Searching crystals that contain caesium for a wanted minimum direct gap

The task: among 12 crystals that contain caesium, find a crystal with a minimum direct gap of 4.91 eV, within 0.20 eV. VASP with mBJ calculates one candidate after another. A relaxation with PBEsol precedes these calculations and supplies the structures.

The following table shows the mean atomic mass, known in advance for every candidate.

```
candidate         structure  mean atomic mass (u)
CsCdCl3    cubic perovskite                 70.33
CsReO4             I4_1/amd                 63.85
CsCdP3O6                 R3                 39.48
CsCNO                  Pnma                 43.73
CsRbAu2O4              Amm2                 84.54
CsLaSn2O6             I-42m                 60.52
CsNaI2O8               R-3m                 44.81
CsGeI3                  R3m                117.25
CsAgP2S6               Imm2                 49.51
CsAgPb2I6            P4/mmm                141.66
Cs2SnF6               P-3m1                 55.39
Cs2SnPbI6              P4/m                135.31
```

To choose among the candidates, the search uses what earlier results show for crystals that contain caesium, namely that a higher mean atomic mass mostly comes with a smaller minimum direct gap.

We begin with CsCNO and obtain 7.34 eV.

A higher mean atomic mass should bring the value down, so we try CsRbAu2O4 (84.54 u) and find 2.93 eV.

A linear estimate gives a mean atomic mass of about 66.22 u. CsReO4 comes nearest among the remaining candidates, with 63.85 u, and its result is 5.00 eV.

With this result, the search has found the crystal it needs.